To find the strain along [001] under uniaxial stress that gives GeSnO4 (Cmmm) a density of 6.603 g/cm³ (within 0.009 g/cm³), I ran LAMMPS with rigid-ion Morse at several settings. We can only run it at -3, -1.5, 0, +1.5 and +3 %.

I started at -3 %. That gave 6.739 g/cm³.
So far the value is too high. Since stretching a crystal usually lowers its density, the next setting should be 0 %. It gives 6.644 g/cm³.
From the last two runs, a linear estimate gives roughly +1.3 %. So I ran +1.5 %, the nearest setting. That gave 6.598 g/cm³.
So +1.5 % does it, with 6.598 g/cm³. In total I needed three runs.